The task is to find which of 10 crystals of four elements has a maximum zone-centre phonon frequency without LO shift of 363 cm⁻¹, within 20 cm⁻¹. The maximum zone-centre phonon frequency without LO shift is calculated for one candidate at a time, with CHGNet 0.3.0+D3(BJ) in the chgnet package. The table below shows the bulk modulus for each candidate. These values come from earlier calculations.

```
candidate   structure  bulk modulus (GPa)
Li2TaAsO6          R3                84.6
MgZnSeS          P3m1                56.5
ZnCdSeS          P3m1                59.7
Sc3In3WO12         R3               145.7
RbKMnF4          I4mm                43.3
LiV4BiO12         P-1                64.7
CsKMnF4          I4mm                37.5
KMnTlF4          I4mm                43.4
Li2TaSbO6          R3                66.6
ZrHfMo2O8        P2/m               239.2
```

The candidates are crystals of four elements. For such crystals of four elements, earlier results link a higher bulk modulus with a higher maximum zone-centre phonon frequency without LO shift in most cases. The choice relies on this link.

The first candidate is Sc3In3WO12. Its maximum zone-centre phonon frequency without LO shift comes out at 766 cm⁻¹. This lies above the target. The search moves to a lower bulk modulus. The candidate is CsKMnF4 (37.5 GPa), and it gives 342 cm⁻¹. A linear estimate from the last two results points to a bulk modulus near 42.9 GPa. The closest candidate left is RbKMnF4, with 43.3 GPa. Its result is 360 cm⁻¹. With 360 cm⁻¹, RbKMnF4 is close enough to 363 cm⁻¹. The search ends here.